### Finding the pressure at which Sr2ZrSnO6 (Amm2) reaches a target lattice parameter b

Calculations with rigid-ion Morse in LAMMPS were used to determine the pressure at which Sr2ZrSnO6 (Amm2) attains a lattice parameter b of 5.7535 Å, within 0.0040 Å. Only the settings 0, 2, 4 and 8 GPa are accessible in the present set of runs.

The first run, at 0 GPa, gives 5.8321 Å. At this stage the result was too high. It is known that pressure usually shortens the lattice parameters, so 2 GPa was chosen next, giving 5.8098 Å.

At 8 GPa, the setting closest to the linear estimate of 7.0 GPa, the result is 5.7507 Å. The result agrees with the target of 5.7535 Å within the tolerance, so the search stopped here.

The runs described above are listed below in the order in which they were performed.

```
pressure (GPa)   b (Å)
0               5.8321
2               5.8098
8               5.7507
```